### The pressure at which MgZnGeSnO6 (R3) reaches a set lattice parameter a

This section looks for the pressure that gives MgZnGeSnO6 (R3) a lattice parameter a of 5.0897 Å, within 0.0020 Å. All runs use rigid-ion Morse in LAMMPS. Calculations are available only at 0, 2, 4 and 6 GPa.

The starting point is 0 GPa. There the value is 5.1220 Å. A result that is too high calls for a change of setting. The change is chosen because pressure usually shortens the lattice parameters. 2 GPa is taken next. It yields 5.1055 Å.

The straight line through the last two points gives 3.9 GPa. The nearest possible setting is 4 GPa. There the value is 5.0902 Å. The target of 5.0897 Å is reached within the tolerance. The search ends after three runs.